# Matching a wanted ionisation energy within films with (11-20) faces

Target: ionisation energy of 5.802 eV ± 0.040 eV among 10 films with (11-20) faces. Candidates are calculated one by one with PBEsol in SIESTA. Known band gaps of the candidates, from earlier calculations:

| candidate | crystal structure | film | band gap (eV) |
|---|---|---|---|
| ZnCdPF(11-20) | P-6m2 | 8.1 Å | 0.9 |
| GaInBiAs(11-20) | P3m1 | 6.5 Å | 0.5 |
| GePb4Te4Se(11-20) | R3m | 4.4 Å | 1.1 |
| Al3Ga2SbAs4(11-20) | R3m | 4.1 Å | 1.7 |
| LiInO2(11-20) | R-3m | 9.5 Å | 1.4 |
| CsKPtC2(11-20) | – | 10 Å, Cs at the surface | 1.0 |
| Mg4TeS3(11-20) | P3m1 | 4.2 Å | 2.8 |
| In2CS(11-20) | P3m1 | 3.8 Å | 1.3 |
| SiGe3(11-20) | P3m1 | 4.0 Å, H-capped | 2.7 |
| MgZn3O4(11-20) | R3m | 6.5 Å | 1.9 |

The choice of candidates follows a trend seen earlier for films with (11-20) faces. Those with a larger band gap mostly have a higher ionisation energy.

First candidate: Al3Ga2SbAs4(11-20), ionisation energy 5.282 eV. The result is too low. Moving to a larger band gap, MgZn3O4(11-20) at 1.9 eV gives 5.780 eV. This crystal matches the target within the tolerance, which ends the search after two runs.